In this example, the question is at which share of Bi replaced by Sb the lattice parameter a of AlNi2Bi (Pmn2_1) reaches 3.792 Å, within 0.007 Å. To answer it, we run calculations with LDA in VASP. Before you choose, check which settings are available. The calculations exist only for 0, 25, 50, 75 and 100 %.

At 50 %, the first run comes out at 3.862 Å. Too high so far. One run is not enough to tell the direction, so the next calculation is at 75 %, giving 3.847 Å.

We are moving the right way but have not arrived. A run further on, at 100 %, gives 3.797 Å. This result is close enough to the target of 3.792 Å, and the search stops here after three runs.